# Finding the share of K replaced by Li that gives KI (rock salt) a chosen longitudinal speed of sound

In this example we want to find the share of K replaced by Li at which the longitudinal speed of sound of KI (rock salt) comes to 2.558 km/s, within 0.030 km/s. We answer this with calculations using PBEsol in Quantum ESPRESSO 7.5. Only 0, 25, 75 and 100 % are available as settings for the runs, and any answer must be chosen from among them.

Our first calculation, at 100 %, yields 3.141 km/s. Since the first run sat at the edge of the available settings and its value was too high, all remaining candidates lie on one side. Of these, 25 % comes next, and it gives 2.637 km/s.

The value moved toward the target without reaching it, so we take a further step to 0 %. The result is 2.550 km/s. The result lies within the tolerance, which means the search is finished. Reaching 2.558 km/s took three runs.